### Ta2NbAsO10 (Pm): solving for the pressure that yields a given change in volume per atom

Goal of this workflow: a change in volume per atom of −9.5 % (within 0.3 %) for Ta2NbAsO10 (Pm), reached by adjusting the pressure. Each run is a MACE-MPA-0 calculation in MACE. The settings available for a run are 5, 10, 15 and 20 GPa, and nothing in between.

To begin, we calculate at 10 GPa. The result is −5.5 %. That is too high, and one run does not tell us which way to go, so we try 5 GPa next. It gives −3.0 %.

Drawing a straight line through the last two points puts the target near 18.0 GPa. We run at 20 GPa, the closest setting we can use, and get −9.6 %. That is close enough to −9.5 %, and the search ends after three runs.

The table below lists every run described above, in the order they were carried out.

| pressure (GPa) | change in volume (%) |
|---|---|
| 10 | −5.5 |
| 5 | −3.0 |
| 20 | −9.6 |